## Searching films that contain silicon for a given ionisation energy

We have 15 films that contain silicon, and we want the one whose ionisation energy comes to 8.10 eV, give or take 0.10 eV. Each candidate gets its own HSE06@PBE calculation in GPAW 26.7.0. These calculations use structures that were relaxed with a different method, r2SCAN. Earlier calculations give us the band gap of every candidate, as listed here:

```
candidate        crystal structure              film  band gap (eV)
Si4GeSn(11-20)                P3m1   4.0 Å, H-capped          2.701
Li2SiO3(110)                Cmc2_1             9.2 Å          6.156
Si3Ge2Sn(11-20)               P3m1   8.1 Å, H-capped          1.798
SiO2(001)                     C2/c             3.4 Å          6.743
CaLi2SiO4(100)               I-42m             7.6 Å          5.373
ZnSiN2(100)                 Pna2_1            13.1 Å          3.509
SiSn(10-10)               wurtzite  11.0 Å, H-capped          1.342
Si2Ge(010)                    Imm2  11.7 Å, H-capped          1.555
Si3N4(0001)                 P6_3/m             4.4 Å          2.697
SiGe2(100)                    Imma   4.0 Å, H-capped          2.862
HfSiO4(010)                   Cmmm             9.8 Å          3.062
Si3Ge2(001)                   C2/m  16.1 Å, H-capped          1.504
SnSiO4(010)                   Cmmm            12.9 Å          3.418
MgSiN2(010)                 Pna2_1            16.2 Å          4.369
SiGe3(11-20)                   R3m   6.0 Å, H-capped          2.111
```

Among films that contain silicon, earlier results show that a larger band gap mostly comes with a higher ionisation energy. This guides which candidate we try next.

First up is SnSiO4(010), with an ionisation energy of 8.59 eV.

Too high. SiGe2(100), whose band gap is 2.862 eV, is smaller in band gap and gives 5.33 eV.

This is below the target. The next crystal is HfSiO4(010), whose band gap of 3.062 eV is larger. It gives 8.02 eV.

That settles it: this is the crystal we were looking for, found after three runs.